### Selecting from crystals of three elements by effective hole mass

This search looks for a crystal with an effective hole mass of 0.40 mₑ, within 0.06 mₑ, among 10 crystals of three elements. The effective hole mass is calculated with LAK in VASP 6.6.1, one candidate at a time. Structure relaxation was done in a separate step with r2SCAN. Each candidate has a minimum direct gap from earlier calculations. These values are collected in the following table.

```
candidate        minimum direct gap (eV)
Mg4HgTe5 (I-4)                     2.333
HfSnS4 (Imma)                      1.091
HfSi3C4 (P3m1)                     1.818
In5As4P (Imm2)                     0.713
ScAuC (P6_3mc)                     0.539
AlInO3 (Imma)                      2.841
GaAlAs2 (Cm)                       1.815
CsGeI3 (P4/mbm)                    0.529
Cd7HgSe8 (P3m1)                    0.893
CsLaSe2 (R-3m)                     2.895
```

Earlier results for crystals of three elements show that those with a larger minimum direct gap mostly have a larger effective hole mass. This guides the choice of candidates.

The first candidate is CsLaSe2. Its effective hole mass comes out as 0.72 mₑ.

The result lies above the target. The search moves to a smaller minimum direct gap. The next candidate is Mg4HgTe5, with 2.333 eV. It yields 0.42 mₑ.

The target of 0.40 mₑ is met by this crystal. The search stops after two runs.